Which of 11 crystals that contain platinum has a transverse speed of sound of 3.280 km/s, within 0.030 km/s? The transverse speed of sound is calculated for one candidate at a time with PBE in the unnamed plane-wave code.

Each candidate's mean atomic mass is already available, as listed here.

```
candidate           mean atomic mass (u)
Cu3Pt (Cu3Au type)                  96.4
Al3NiPt (P3m1)                      66.9
HfPtSe2S2 (Imm2)                    99.3
Pt5Rh3 (I4/mmm)                    160.5
NiCu2Pt (C2/m)                      95.2
AgPtSn2 (P-3m1)                    135.1
ZnAgPt2 (P4/mmm)                   140.9
PdPtSn2 (P-3m1)                    134.7
TiPtSi2 (Pmc2_1)                    74.8
AlInPt5 (P4/mmm)                   159.6
HfPtBi (I4mm)                      194.2
```

Within crystals that contain platinum, earlier results link a higher mean atomic mass to a lower transverse speed of sound in most cases. This points the search to the next candidate. First comes AgPtSn2, whose transverse speed of sound is 1.512 km/s. This is too low, so a crystal with a lower mean atomic mass is next: Al3NiPt, with 66.9 u. It gives 3.259 km/s. With a value this close to the target of 3.280 km/s, this crystal is the answer, found after two runs.